Matching a target effective electron mass among crystals that contain tin

Among 13 crystals that contain tin, a crystal with an effective electron mass of 0.57 mₑ, within 0.01 mₑ, was sought. Candidates were calculated one after another with PBEsol in VASP.

The minimum direct gap of each candidate was known from earlier calculations and is listed in the table below.

```
candidate	structure	minimum direct gap (eV)
SiGe2SnO8	P3m1	2.721
Si2SnCO8	Imm2	2.508
GeSn2N4	P2_1/m	0.542
Sr2HfSnS6	P-3m1	0.606
HfSnPb2O6	I4/m	2.390
Mg2GeSnO6	Cm	0.566
Si2SnO6	C2	3.504
Li2SnBr4Cl2	I4/mmm	1.380
Cs2SnAs2	Ibam	1.181
Si2SnCO8	P3m1	2.671
MgZn2SnO4	Pm	1.646
ZrSnO4	Cmmm	2.120
Y3Sn6N11	P4bm	0.900
```

In earlier results for crystals that contain tin, those with a larger minimum direct gap had mostly shown a larger effective electron mass. The candidates were selected on this basis. Calculation began with Li2SnBr4Cl2, whose effective electron mass came out at 0.30 mₑ. Since the value was below the target, the search moved to a larger minimum direct gap with SiGe2SnO8, at 2.721 eV, which gave 0.40 mₑ. This was too low, so a crystal with a larger minimum direct gap came next: Si2SnO6, with 3.504 eV. It gave 0.56 mₑ. The result matched the target of 0.57 mₑ within the tolerance, so this crystal was the one sought.